# W2SeS3 (single layer): the share of W replaced by Mo for a given effective electron mass

This search looks for the share of W replaced by Mo that gives W2SeS3 (single layer) an effective electron mass of 0.311 mₑ ± 0.007 mₑ. The runs are made with GLLB-SC in GPAW. The geometries come from an earlier relaxation with r2SCAN. Runs are possible only at 0, 25, 50, 75 and 100 %.

At 100 %, the first calculation gives 0.437 mₑ. The first run used a setting at one end of the range. Its value was too high. Only settings on one side remain. The next run uses 50 %. It gives 0.383 mₑ. The result is still short of the target, though it moved the right way. The next run, at 25 %, gives 0.352 mₑ. The value moved the right way but is still short of the target. Going on to 0 % gives 0.307 mₑ. This lies within the tolerance. The search ends after four runs. Interpolated between the runs, the setting for exactly 0.311 mₑ is about 2.2 %.

The following table gives all runs in sequence.

```
share replaced (%)	electron mass (mₑ)
100	0.437
50	0.383
25	0.352
0	0.307
```